Identification of a crystal with a given Young's modulus from among crystals of space group Pmmm

From 13 crystals of space group Pmmm, a crystal is to be identified whose Young's modulus is 128.9 GPa, within 10.0 GPa. The Young's modulus is obtained one candidate at a time from PET-OMat-S calculations in UPET 0.3.1.

The table below lists the mean nearest-neighbour distance of each candidate, as obtained in earlier calculations.

<table>
<tr><th>candidate</th><th>mean nearest-neighbour distance (Å)</th></tr>
<tr><td>NbCoRhRu</td><td>2.69</td></tr>
<tr><td>Zn6Ni5Au</td><td>2.55</td></tr>
<tr><td>Sc3GaN4</td><td>2.21</td></tr>
<tr><td>CdPb3Te3Se</td><td>3.12</td></tr>
<tr><td>NbAlCoNi</td><td>2.57</td></tr>
<tr><td>CoCu7</td><td>2.52</td></tr>
<tr><td>Ti2ZnSn</td><td>2.83</td></tr>
<tr><td>CuPd3</td><td>2.69</td></tr>
<tr><td>AlFePtRh</td><td>2.64</td></tr>
<tr><td>Sc2ZrAs2Se2</td><td>2.70</td></tr>
<tr><td>Na2In3Sn2Pb</td><td>3.34</td></tr>
<tr><td>AlNi2Cu2IrMo2</td><td>2.63</td></tr>
<tr><td>ScAlB4</td><td>1.97</td></tr>
</table>

The choice is guided by earlier results for crystals of space group Pmmm: where the mean nearest-neighbour distance is larger, the Young's modulus mostly takes a smaller value. Starting with Sc3GaN4, the calculated Young's modulus is 310.8 GPa. Since the value is too high, a candidate with a larger mean nearest-neighbour distance is chosen, namely Ti2ZnSn (2.83 Å). The calculation gives 133.2 GPa. This crystal therefore satisfies the condition, and the search ends after two runs.